Finding the shear strain between [11-20] and [0001] that gives Li2ZrMoO6 (R3) a target mean nearest-neighbour distance

Which shear strain between [11-20] and [0001] brings the mean nearest-neighbour distance of Li2ZrMoO6 (R3) to 1.9346 Å, within 0.0009 Å? The answer is sought with PET-OMat-S in UPET. Calculations are available only at the following settings: 0, +1.5, +3 and +4.5 %.

The search begins at 0 %, with a result of 1.9523 Å.

Starting at an extreme setting gave a value above the target. The remaining candidates therefore all lie on one side, and +1.5 % is tried next. The result is 1.9462 Å.

The linear estimate from the last two runs is about +4.4 %. We take +4.5 %, the nearest setting available, and obtain 1.9348 Å.

With this value inside the tolerance, no further runs are needed.